# Determination of the strain along [001] under uniaxial stress at which AlGa2InP4 (P-4m2) attains a prescribed volume per atom

Calculations with PET-OMat-S, performed with UPET, are used to establish at which strain along [001] under uniaxial stress the volume per atom of AlGa2InP4 (P-4m2) comes to 22.31 Å³ within 0.02 Å³. The settings open to calculation are restricted to 0, +1.5, +3 and +4.5 %.

At 0 %, the first run yields 22.18 Å³. The value obtained so far is too low. Since stretching a crystal usually gives it more volume, the next run is made at +1.5 %, which gives 22.30 Å³. This value lies within the tolerance of the target, so the search is concluded after two runs.